We look for a crystal among 13 films with (11-20) faces with a band gap of 0.937 eV. A result within 0.100 eV counts. Each candidate is calculated on its own with LDA in VASP. For each candidate, the mean nearest-neighbour distance is already known from earlier calculations. The table shows these values.

```
candidate          crystal structure                     film  mean nearest-neighbour distance (Å)
LuScO3(11-20)                   P3m1                    5.1 Å                               2.0034
MnSiSb2(11-20)                  P3m1                    4.0 Å                               2.6340
ScAlN2(11-20)                  P-6m2                    5.2 Å                               1.9459
LiNbO3(11-20)                    R3c                    7.6 Å                               1.8739
GaAlP2(11-20)                   P3m1                   11.5 Å                               2.3163
HfTiC2(11-20)                   R-3m                    7.8 Å                               2.1225
MgZn2CdO4(11-20)                P3m1                    8.2 Å                               1.9327
Bi2Sb3As5(11-20)                   –  10 Å, Bi at the surface                               2.6759
In2CuIrSn2(11-20)               R-3m                    9.0 Å                               2.6584
NaSnP(11-20)                  P6_3mc                    5.8 Å                               2.6003
Li5InTl(11-20)                   R3m                    4.6 Å                               2.7164
Ti2CN(11-20)                    R-3m                    7.5 Å                               2.0290
ZnS(11-20)                       R3m                    5.6 Å                               2.2417
```

For films with (11-20) faces, earlier results show that the mean nearest-neighbour distance and the band gap mostly move in opposite ways. So a larger mean nearest-neighbour distance points to a smaller band gap. I chose candidates with this in mind.

For Ti2CN(11-20), the first candidate, we get 0.000 eV.

This is too low. So we pick a crystal with a smaller mean nearest-neighbour distance: LiNbO3(11-20), with 1.8739 Å. It gives 2.647 eV.

We draw a straight line through the last two results. It meets the target at a mean nearest-neighbour distance of about 1.9741 Å. The nearest remaining crystal is ScAlN2(11-20) (1.9459 Å). Its result is 1.006 eV.

The value is close enough to 0.937 eV. This crystal is the answer.